Calculations with Quantum ESPRESSO 7.5 at the PBE level are applied to 10 crystals that contain rhodium, one at a time, to find a crystal whose mean nearest-neighbour distance is 2.7535 Å within 0.0090 Å.

Listed below is the known mean atomic mass of each candidate crystal.

```
candidate    structure  mean atomic mass (u)
Pd3Rh       Cu3Au type                105.54
RhTe         rock salt                115.25
MnCd2Rh        Heusler                 95.67
Al4NiRhRu2        R-3m                 58.96
Fe5CoRh4          P4/m                 74.98
CuRh2Sn        Heusler                 97.02
Cu3Rh             R-3m                 73.39
TiAl2Rh           R-3m                 51.19
CdRh2Ge2Pb          Cm                111.78
Al2RhIr        Heusler                 87.27
```

Among crystals that contain rhodium, earlier results indicate that a higher mean atomic mass mostly goes together with a larger mean nearest-neighbour distance, which served as a guide in selecting the next candidate.

Beginning with CdRh2Ge2Pb, one obtains a mean nearest-neighbour distance of 2.6799 Å. Because the last value is too low, RhTe is chosen next for its higher mean atomic mass of 115.25 u, yielding 2.7495 Å. The crystal thus satisfies the requirement, and the search concluded after two runs.